Screening crystals that contain zinc for a target effective electron mass

Which of 9 crystals that contain zinc has an effective electron mass of 0.128 mₑ, within 0.009 mₑ? The effective electron mass is calculated with SCAN in GPAW, one candidate at a time. Before these calculations, the structures had been relaxed with PBEsol.

The table below lists the band gap of every candidate, taken from earlier calculations.

| candidate | structure | band gap (eV) |
|---|---|---|
| Li4ZnCdCl8 | F-43m | 4.61 |
| MgZnSe2 | P3m1 | 2.18 |
| ZnSiN2 | P3m1 | 1.13 |
| Zn3CdO4 | P-43m | 0.66 |
| Zn4TeSeS2 | P3m1 | 0.69 |
| ZnSiN2 | R3m | 1.08 |
| ZnCdHgTe3 | P3m1 | 0.35 |
| Zn3BeS4 | P3m1 | 3.23 |
| ZnCdHgSe3 | P3m1 | 0.34 |

For crystals that contain zinc, earlier results show that band gap and effective electron mass mostly rise together: a larger band gap usually means a larger effective electron mass. The choice follows from this. For the first candidate, Zn4TeSeS2, the calculation gives 0.161 mₑ. To bring the value down, we pick a crystal whose band gap is smaller: ZnCdHgSe3, at 0.34 eV. The result is 0.043 mₑ. The linear estimate from the last two results is a band gap of about 0.59 eV. Of the crystals left, Zn3CdO4, at 0.66 eV, is nearest, and it gives 0.124 mₑ. The search is therefore complete after three runs, and this crystal is the answer.